# Adjusting the biaxial strain in the (0001) plane to bring Al4Se3S (P3m1) to a target minimum direct gap

The task is to find the biaxial strain in the (0001) plane for which the minimum direct gap of Al4Se3S (P3m1) equals 1.5 eV, allowing 0.1 eV. Runs are done with PBE+D3(BJ) in ABINIT. Calculations are limited to the settings -1.5, 0, +1.5 and +3 %.

Run 1, at 0 %, gives 2.2 eV. Too high so far, and one run does not show which way to move. Second run at +1.5 %: 1.9 eV.

A straight line through the last two runs reaches the target at about +3.5 %. Nearest available setting is +3 %, which gives 1.5 eV. That meets the target of 1.5 eV within tolerance. No further runs needed.